The question is which strain along [0001] under uniaxial stress brings the density of SnC (P6_3mc) to 6.709 g/cm³, within 0.008 g/cm³. Each run uses PBEsol in VASP 6.6.1. The search is limited to runs at -1.2, 0, +1.2 and +2.4 %.

Starting at +1.2 % gives 6.760 g/cm³.

So far the result is too high, and stretching a crystal usually lowers its density. The search therefore moves to +2.4 %: 6.703 g/cm³.

The run at +2.4 % lands within tolerance: 6.703 g/cm³. Total: two runs.